The aim of this part of the work was to locate the pressure for which the minimum direct gap of SiO2 (P3_121) equals 9.469 eV within a tolerance of 0.020 eV. The calculations were carried out with G0W0@PBE in VASP. The structures entering the calculations were taken from an earlier relaxation with PBE. Since runs are possible only at 0, 3, 6 and 12 GPa, the answer is restricted to these values.

Starting at 0 GPa, we obtain 9.066 eV. The opening run used an extreme setting and fell short of the target. This left settings on only one side to test, so 6 GPa was tried next and yielded 9.314 eV. The straight line defined by the last two results crosses the target at approximately 9.7 GPa, so the next run was made at 12 GPa, the nearest available setting. It yields 9.460 eV. This is close enough to the target of 9.469 eV to fall within the tolerance, which ended the search.